This search concerns ZrMoN2 (P-6m2). We want its change in volume per atom to come to -2.294 %, within 0.100 %, by choosing the pressure. Each setting is calculated with PBEsol in Quantum ESPRESSO. The calculations can be done only at 2.5, 5, 7.5 and 10 GPa.

The first run is at 2.5 GPa. It gives -0.803 %.

The first run sits at one end of the available settings. Its value is too high. Settings on one side remain to be tried. Next comes 5 GPa, with a result of -1.577 %.

The last two runs give a linear estimate of about 7.3 GPa. The nearest available setting is 7.5 GPa. There we get -2.320 %.

The result agrees with -2.294 % within the tolerance. The search ends after three runs.